## Dependence of the density of Zr3C2 (P6_3/mmc) on pressure

The aim is to find the pressure for which Zr3C2 (P6_3/mmc) has a density of 6.278 g/cm³, to within 0.020 g/cm³. Calculations with PET-OMat-S, carried out in UPET 0.3.1, serve this purpose. For this purpose, computations are limited to the values 0, 2, 4 and 8 GPa.

At 0 GPa, the first run produces a value of 6.181 g/cm³. It is known that pressure raises the density. As the value at this stage is too low, the search proceeds to 4 GPa, which gives 6.362 g/cm³. A linear estimate based on the last two results places the target near 2.1 GPa. The run is therefore made at 2 GPa, the closest available setting, and yields 6.274 g/cm³. The result is therefore close enough to the target of 6.278 g/cm³, and the search ends after three runs.

For reference, the runs are tabulated below in the order of their execution.

| pressure (GPa) | density (g/cm³) |
|---|---|
| 0 | 6.181 |
| 4 | 6.362 |
| 2 | 6.274 |